Searching crystals of three elements for a target maximum zone-centre phonon frequency without LO shift

Which of 16 crystals of three elements has a maximum zone-centre phonon frequency without LO shift of 413.06 cm⁻¹, within 20.00 cm⁻¹? Maximum zone-centre phonon frequency without LO shift is calculated one candidate at a time with PET-OMat-S in UPET 0.3.1.

From earlier calculations, the candidates have the following mean nearest-neighbour distances.

<table>
<tr><th>candidate</th><th>structure</th><th>mean nearest-neighbour distance (Å)</th></tr>
<tr><td>Nb3ZnNi</td><td>I4mm</td><td>2.72</td></tr>
<tr><td>HfTi3S8</td><td>I-42m</td><td>2.38</td></tr>
<tr><td>AlCoNi</td><td>I4mm</td><td>2.46</td></tr>
<tr><td>TiTa2Co9</td><td>P4/mmm</td><td>2.54</td></tr>
<tr><td>Fe2NiPd</td><td>Pmm2</td><td>2.56</td></tr>
<tr><td>Pt2SiGe</td><td>Pmm2</td><td>2.53</td></tr>
<tr><td>CrRuN2</td><td>P3m1</td><td>1.90</td></tr>
<tr><td>Fe5Cu4Pt</td><td>P4/mmm</td><td>2.57</td></tr>
<tr><td>Mg4TeSe3</td><td>Pm-3m</td><td>2.82</td></tr>
<tr><td>La2FeO4</td><td>I4/mmm</td><td>2.15</td></tr>
<tr><td>TaVO4</td><td>Pmmm</td><td>1.99</td></tr>
<tr><td>AlNiCu2</td><td>Cmmm</td><td>2.55</td></tr>
<tr><td>HfW5N6</td><td>C2/m</td><td>2.09</td></tr>
<tr><td>Fe5CoNi4</td><td>C2/m</td><td>2.50</td></tr>
<tr><td>Ga2CdS4</td><td>Cccm</td><td>2.39</td></tr>
<tr><td>Mn6GaSn</td><td>P-6m2</td><td>2.54</td></tr>
</table>

The choice is guided by earlier results for crystals of three elements: where the mean nearest-neighbour distance is larger, the maximum zone-centre phonon frequency without LO shift is mostly lower.

Run 1 is Nb3ZnNi, with maximum zone-centre phonon frequency without LO shift at 237.16 cm⁻¹. The value lies below the target, and a candidate with a smaller mean nearest-neighbour distance is taken: AlCoNi (2.46 Å), which gives 324.51 cm⁻¹. Linear estimate from the last two results: mean nearest-neighbour distance about 2.20 Å. Closest remaining is La2FeO4, at 2.15 Å, giving 672.72 cm⁻¹. The last two results, joined by a straight line, reach the target at a mean nearest-neighbour distance of approximately 2.38 Å. The next candidate is therefore HfTi3S8 (2.38 Å), giving 401.02 cm⁻¹. This crystal meets the target of 413.06 cm⁻¹ within tolerance. Search ends.